### Searching among crystals that contain germanium for a crystal with a chosen Debye temperature

Target for this search: a Debye temperature of 440.56 K, within 10.00 K, among 12 crystals that contain germanium. Candidates are calculated in turn with PBEsol in GPAW 26.7.0. Below, each candidate is listed with its known mean atomic mass.

| candidate | mean atomic mass (u) |
|---|---|
| GeC (rock salt) | 42.32 |
| Fe3Ge2 (P-6m2) | 62.56 |
| SiGe11 (Cm) | 68.92 |
| SiGe4Sn3 (P-43m) | 84.34 |
| ZrGeO4 (Cmmm) | 37.98 |
| ZnGeAsP (I2_12_12_1) | 60.98 |
| NbRhGe (half-Heusler) | 89.48 |
| CaSiGe (R3m) | 46.93 |
| Ge5C3 (P-43m) | 49.90 |
| ZnBeGeSnP4 (I-4) | 48.70 |
| Li4Ga4Si3Ge (P-43m) | 38.63 |
| SiGe2SnO8 (Imm2) | 35.00 |

For crystals that contain germanium, earlier results indicate that Debye temperature mostly falls where mean atomic mass is higher. The search uses this to pick candidates.

The first candidate is SiGe4Sn3, with a Debye temperature of 287.77 K. The value lies below the target. A candidate with a lower mean atomic mass is needed. Fe3Ge2, at 62.56 u, gives 438.92 K. That matches 440.56 K closely enough, so the search stops after two runs.